### Control of the band gap of MgO (rock salt) by shear strain between [001] and [110]

We determine, with MVS in VASP, the shear strain between [001] and [110] at which MgO (rock salt) attains a band gap of 5.783 eV to within 0.010 eV. Before these calculations, each structure was relaxed with r2SCAN. Calculations are available only at 0, +1.5, +3 and +4.5 %.

Starting at 0 % gives 5.980 eV.

The opening run at an extreme setting came out too high, which leaves settings on one side only. At +3 %, the value is 5.848 eV.

Linear estimation puts the target at about +4.5 %. The nearest setting available is +4.5 %, giving 5.777 eV.

The result lies within tolerance, so the search stops after three runs.